Using tblite with GFN1-xTB, we search for the pressure at which the density of Ru (hcp) comes to 12.697 g/cm³ within 0.040 g/cm³. The choice is restricted to the settings 0, 4, 8, 12 and 16 GPa, since runs are possible at these values only.

We start at 0 GPa, which gives 11.937 g/cm³. So far the value is too low. Since pressure raises the density, the next run moves to the side that this points to, with 8 GPa, and gives 12.347 g/cm³.

A linear estimate from the last two results puts the target near 14.8 GPa. We therefore run at 16 GPa, the closest available setting, and obtain 12.700 g/cm³. With the result inside the tolerance around the target of 12.697 g/cm³, the search is complete.